Goal: find the pressure at which the lattice parameter c of Rh3Pb2Se2 (R-3m) is 14.60 Å, give or take 0.02 Å. The calculations are done with SevenNet-0 in SevenNet. Runs can only be done at the following settings: 0, 2, 4 and 8 GPa.

At 0 GPa, the first calculation gives 14.79 Å.

Given that pressure usually shortens the lattice parameters, and with the last value too high, the search moves on to 4 GPa. That run gives 14.49 Å.

The last two runs, joined by a straight line, point to about 2.5 GPa. So we take 2 GPa, the closest available setting, which gives 14.61 Å.

The target of 14.60 Å is met within the tolerance, and the search ends here.